Target: a mean nearest-neighbour distance of 2.5932 Å, within 0.0400 Å. Candidates: 14 crystals of space group I-4m2. Method: PBE in VASP, one candidate per run.

The candidates and their known mean atomic masses:

| candidate | mean atomic mass (u) |
|---|---|
| TiSnSe4 | 80.4 |
| AlGa2N3 | 34.7 |
| GeBi2Te2Se2 | 129.1 |
| Ga2TlSb3 | 118.2 |
| Zn5TeSe4 | 77.0 |
| Y2GeTe4 | 108.7 |
| Si2Sn | 58.3 |
| TaSi2SbO8 | 40.6 |
| ZrTi2NbO8 | 34.0 |
| Sc2GeSe4 | 68.3 |
| Cd4HgS5 | 81.1 |
| MnFePt2 | 125.2 |
| HfSi4Ge5 | 65.4 |
| SmGa3Pt | 110.9 |

The search is guided by earlier results for crystals of space group I-4m2, in which a higher mean atomic mass mostly came with a larger mean nearest-neighbour distance. The search starts with SmGa3Pt, which gives 2.6928 Å. Above target, so the next candidate is Cd4HgS5, with a lower mean atomic mass of 81.1 u. It gives 2.5719 Å. The crystal meets the criterion, so no further candidate is needed. Total: two runs.